Searching crystals of three elements for a given volume per atom

To find a crystal with a volume per atom of 14.40 Å³, within 0.20 Å³, candidates from a set of 10 crystals of three elements are calculated one by one. The calculations use AM05 in SIESTA 5.4.2. Below, the candidates are listed with their mean atomic mass, which did not need to be calculated for the search.

```
candidate,mean atomic mass (u)
CsLiBr2 (P4/mmm),74.91
NaNbO3 (Amm2),32.78
AlBO3 (R-3c),17.16
ZnSiN2 (P3m1),30.37
SrTiO3 (cubic perovskite),36.70
Ta3NbN2 (P3m1),110.63
SrTiO3 (R3m),36.70
HfWO5 (C2/m),63.19
Ta3NbN4 (C2),86.47
Ti2CuMo (Heusler),63.81
```

Earlier results for crystals of three elements show that those with a higher mean atomic mass mostly have a larger volume per atom. This guides the choice of candidates.

The search begins with AlBO3, which gives 7.97 Å³. That is below the target. The next candidate therefore has a higher mean atomic mass: SrTiO3 (cubic perovskite), at 36.70 u, which gives 11.91 Å³. Too low, so the next choice is HfWO5, whose mean atomic mass is higher (63.19 u). The result is 14.09 Å³. Drawing a straight line through the last two points gives a mean atomic mass of roughly 66.96 u for the target, and the nearest remaining candidate, Ti2CuMo (63.81 u), yields 14.51 Å³. This crystal meets the target of 14.40 Å³, which ends the search.